## Search over strain along [0001] under uniaxial stress for a target minimum direct gap in Mg2ZnO3 (P-3m1)

At which strain along [0001] under uniaxial stress does the minimum direct gap of Mg2ZnO3 (P-3m1) come to 3.859 eV, within 0.010 eV? We answer this with r2SCAN runs in the unnamed code. The only settings we can calculate are -1.6, -0.8, 0, +0.8 and +1.6 %.

We begin with 0 %, which yields 3.981 eV. That is too high, and one run does not show which way to go. A second run at +1.6 % gives 3.861 eV. This is within the tolerance, so the search stops here.